Search over biaxial strain in the (10-10) plane for MgZn4O5 (R3m). Target density: 4.95 g/cm³ ± 0.01 g/cm³. Method MACE-MPA-0, program MACE 0.3.16. We can compute at -2, -1, 0, +1 and +2 %, and at no setting in between.

The first calculation, at −2 %, returns 5.00 g/cm³.

Current result: too high. Because stretching a crystal usually lowers its density, 0 % is the setting to try next. The run gives 4.91 g/cm³.

The last two runs put the target at about −0.9 % on a straight line. The closest setting, −1 %, gives 4.95 g/cm³.

This is within tolerance of the target, so the search ends.